For NiGe (Pnma), the biaxial strain in the (001) plane giving a volume per atom of 13.741 Å³ within 0.010 Å³ is sought by calculation (PBE, VASP). Settings that can be run are limited to -0.75, 0, +0.75 and +1.5 %.

At +1.5 % the first run gives 13.922 Å³. The value is too high. Stretching a crystal usually gives it more volume, so the search moves to +0.75 %, which gives 13.834 Å³. From a linear estimate through the last two points, the target lies at about −0.04 %. The nearest setting available is 0 %, which gives 13.741 Å³. The target was 13.741 Å³, and this result is within tolerance. Done.